**Searching crystals of space group Fm-3m that contain chlorine for a target electronic permittivity**

In this exercise, the electronic permittivity of 10 crystals of space group Fm-3m that contain chlorine is calculated one candidate at a time, using PBE in VASP, until one comes within 0.020 of 2.885. Earlier calculations have already provided the band gap for all the candidates, which are listed here.

| candidate | band gap (eV) |
|---|---|
| Cs2TiCl6 | 2.26 |
| Cs2GeCl6 | 2.21 |
| K2TiCl6 | 2.11 |
| Rb2TiCl6 | 2.17 |
| Cs2LiLuCl6 | 5.37 |
| Rb2HfCl6 | 4.17 |
| Cs2LiYCl6 | 4.95 |
| Cs2HfCl6 | 4.24 |
| K2PtCl6 | 1.78 |
| Na2TiCl6 | 2.00 |

Among crystals of space group Fm-3m that contain chlorine, a larger band gap has mostly gone with a lower electronic permittivity in earlier results. This helps us decide which candidate to try.

Our first candidate, Na2TiCl6, gives 3.510.

To bring the value down, we pick a crystal with a larger band gap: Cs2LiLuCl6, at 5.37 eV. This gives 2.878.

The result for Cs2LiLuCl6, 2.878, is close enough to 2.885, and the search ends after two runs.